**Finding the share of Hf replaced by Nb that gives HfB2 (P6/mmm) a chosen density of states near the Fermi level**

The question is this. At which share of Hf replaced by Nb does the density of states near the Fermi level of HfB2 (P6/mmm) reach 0.167 states/eV per atom, within 0.010 states/eV per atom? We answer it with calculations using PBEsol in VASP 6.6.1. Runs can only be made at 0, 25, 50, 75 and 100 %.

At 0 %, the starting point, the value comes out as 0.089 states/eV per atom.

The opening run, at one extreme of the settings, fell short of the target. Because of this, only settings on one side are left. We try 50 % next and obtain 0.241 states/eV per atom.

A linear estimate from the last two runs puts the target at about 26 %. The closest setting we can use is 25 %, and it gives 0.172 states/eV per atom.

We are now within the tolerance, and the search is complete.

All runs mentioned above are shown in the table below. Their order follows the order of the work.

```
share replaced (%)	DOS within 0.4 eV of the Fermi level (states/eV per atom)
0	0.089
50	0.241
25	0.172
```